At which share of N replaced by S does the lattice parameter a of InN (zinc blende) come to 5.17 Å, within 0.01 Å? I answered this with AM05 calculations in SIESTA 5.4.2. The settings are limited to 0, 6.25, 12.5 and 25 %, so any run has to use one of them.

I started at 6.25 %, which gave 5.09 Å. The value is too low, and one run alone does not show the direction. A second run at 25 % gave 5.28 Å. A linear estimate from the last two runs points to about 14.1 %. I used 12.5 %, the closest available setting, and it gave 5.16 Å. Since this lies within the tolerance, no further runs were needed. The search took three runs in total.